Which of 12 crystals that contain arsenic has a minimum direct gap of 0.586 eV, within 0.060 eV? To answer this, candidates are calculated one after another with rSCAN in VASP 6.6.1. The crystal structures had been relaxed with PBEsol before these calculations. The candidates and their known mean atomic masses are listed in the table.

| candidate | mean atomic mass (u) |
|---|---|
| GaInAsP (P3m1) | 73 |
| Al3SbAs2 (Imm2) | 59 |
| Al2BAs3 (P3m1) | 48 |
| Ga2InAs2P (Imm2) | 73 |
| FeAsS (P2_1/c) | 54 |
| AlIn2SbAs2 (Imm2) | 88 |
| Al5As2P3 (Imm2) | 38 |
| Ga5InAs6 (Cm) | 76 |
| TaAsO4 (Pmn2_1) | 53 |
| ZnSnAsP (P3m1) | 72 |
| AlGa4As3P2 (R3m) | 59 |
| Ga3Sb2As (I-4m2) | 88 |

The choice was guided by earlier results for crystals that contain arsenic, among which those with a higher mean atomic mass mostly have a smaller minimum direct gap.

The first calculation, for AlIn2SbAs2, gives 0.408 eV. Too low, so a crystal with a lower mean atomic mass is tried: Ga5InAs6, at 76 u, which gives 0.594 eV. The search stopped here, since this crystal gives the required value within the tolerance.